To identify which of 10 crystals that contain lead has a transverse speed of sound of 2.041 km/s within 0.030 km/s, we calculate the candidates one at a time with WC in SIESTA.

Each candidate's mean atomic mass, known in advance, appears in the table below.

| candidate | structure | mean atomic mass (u) |
|---|---|---|
| Hg3PbTe4 | P-43m | 164.9 |
| Pb2SO | R-3m | 115.6 |
| HgPb2Te3 | P-3m1 | 166.3 |
| Cd2PbSe2S | P-3m1 | 103.7 |
| LaSnPb2 | P4/mmm | 168.0 |
| Pb4Se3S | Pm-3m | 137.2 |
| Ti2SnPbO6 | I4mm | 51.8 |
| Pb4TeSe3 | Cmmm | 149.2 |
| Pb2SeS | R-3m | 131.4 |
| Li2PbO2 | C2/c | 50.6 |

In earlier results for crystals that contain lead, the transverse speed of sound is mostly lower where the mean atomic mass is higher. This guides which candidate we examine next.

The search begins with Hg3PbTe4, which yields 1.036 km/s. Since the result is too low, the next candidate has a lower mean atomic mass. For Ti2SnPbO6 (51.8 u), we obtain 2.616 km/s. The last two results place the target at a mean atomic mass of about 93.0 u on a straight line. Nearest among the remaining crystals is Cd2PbSe2S (103.7 u), which gave 2.063 km/s. This crystal meets the requirement, and no further candidates need checking.